We sought the pressure at which the volume per atom of ZnCd2PbSe4 (P3m1) reaches 25.697 Å³, within 0.100 Å³, using PET-OMAD-S calculations in UPET. Only the settings 0, 1.5, 3, 4.5 and 6 GPa are accessible in the present set of runs.

At 0 GPa, the initial calculation yields 28.718 Å³. At this stage the result was too high. It is known that pressure lowers the volume per atom, so 3 GPa was chosen next, giving 27.050 Å³.

The linear estimate from the last two runs is about 5.4 GPa. Choosing the nearest setting, 6 GPa, gives 25.761 Å³. The result agrees with the target of 25.697 Å³ within the tolerance, so the search stopped here.